Searching crystals of space group R3m that contain sulfur for a wanted band gap

Among 12 crystals of space group R3m that contain sulfur, we looked for one with a band gap of 2.665 eV, within 0.070 eV. The band gap was calculated with LDA in GPAW, candidate by candidate. Earlier work had computed the formation energy for all candidates. The values follow.

```
candidate,formation energy (eV/atom)
GaInS2,-0.643
Sc2CS,-0.907
CdHgTeS,-0.310
HgPbTeS,-0.147
InCdPS,-0.451
Mg2SeS,-1.369
CdPbS2,-0.477
MoTeS,-0.661
Hg2TeS,-0.184
VCu3Se3S,-0.519
AlCdPS,-0.672
AlCuSeS,-0.709
```

For crystals of space group R3m that contain sulfur, earlier data linked formation energy and band gap. A higher formation energy mostly came with a smaller band gap. That guided which candidate we tried.

The search began with AlCdPS, which gave 1.781 eV.

The value fell short, so we moved to a lower formation energy. Sc2CS, at -0.907 eV/atom, gave 0.667 eV.

The result for Sc2CS moved away from the target. This went against the rule of thumb. So formation energy was not all that counted. The search went on. As the result is too low, the search moves to a lower formation energy and takes Mg2SeS (-1.369 eV/atom), which comes out at 2.619 eV.

This was the crystal we were looking for. The search stopped.